# Which of the crystals that contain lithium has the wanted formation energy

Among 9 crystals that contain lithium, find one with a formation energy of -2.376 eV/atom to within 0.090 eV/atom. Each candidate needs its own PBE calculation in CP2K.

Each candidate's volume per atom is already known from earlier work. Here they are.

| candidate | structure | volume per atom (Å³) |
|---|---|---|
| Li2Pb | cubic Laves | 21.538 |
| LiNbO3 | R-3c | 11.014 |
| Na2Li3F5 | I4/mmm | 10.608 |
| NaLiTa2O6 | Cmmm | 11.738 |
| LiBiO2 | R-3m | 14.022 |
| SrLiIn3P4 | P-43m | 26.988 |
| Li5TaO5 | C2/m | 9.925 |
| LiTaO3 | P4/mbm | 11.414 |
| Na2Li2SO | R-3m | 16.755 |

For crystals that contain lithium, earlier results link volume per atom and formation energy. Where the volume per atom is larger, the formation energy is mostly higher too. That steers the search.

The first candidate is Li2Pb. Its formation energy comes out at -0.158 eV/atom. The result is above the target. We move to Li5TaO5, with a smaller volume per atom of 9.925 Å³. Its result is -2.389 eV/atom. The search ends here. This crystal is the one.